The minimum direct gap of AlN (single layer) should come to 4.72 eV, give or take 0.01 eV. We vary the biaxial strain in its plane and compute the minimum direct gap with HSE06 in VASP. All crystal structures had been relaxed with PBE before these calculations. The available settings are -1.6, -0.8, 0, +0.8 and +1.6 %. No other settings can be run.

We start at 0 %. The result is 4.82 eV. The result is above the target. A single run cannot tell the direction, so the next one is at +1.6 %. It gives 4.71 eV. This lies within the tolerance of the target. The search took two runs.